We looked for the strain along [100] under uniaxial stress at which Al3As2P (I-4m2) has a maximum zone-centre phonon frequency without LO shift of 420.04 cm⁻¹, to within 0.40 cm⁻¹, using LDA in VASP. Calculations could be set up at 0, +0.75, +1.5 and +2.25 % and at no other settings.

The first run, at 0 %, gave 428.37 cm⁻¹. After the first run at the end of the range gave too high a value, the only settings left were on one side of it. We ran +1.5 % next. The result was 422.88 cm⁻¹. From a linear estimate through the last two runs, the target lay at about +2.28 %. We ran the nearest available setting, +2.25 %, and got 420.22 cm⁻¹. The value was within the tolerance, so we stopped after three runs.